Target: a lattice parameter a of 4.601 Å ± 0.002 Å for W3MoSi4Ge4 (I4mm). Runs with PBEsol in the unnamed plane-wave code vary the share of Si replaced by In until the target is met. Runs are possible only at 0, 5, 12.5 and 25 %.

Starting at 25 %, the calculation returns 4.645 Å. The first run uses the setting at one end of the range and gives a value that is too high. Only settings on one side remain, so 5 % comes next. It gives 4.611 Å. The result moves closer but still misses the target. A run further on, at 0 %, gives 4.600 Å. That is within the tolerance. The search ends after three runs. To reach 4.601 Å exactly, interpolation suggests a setting of about 0.45 %.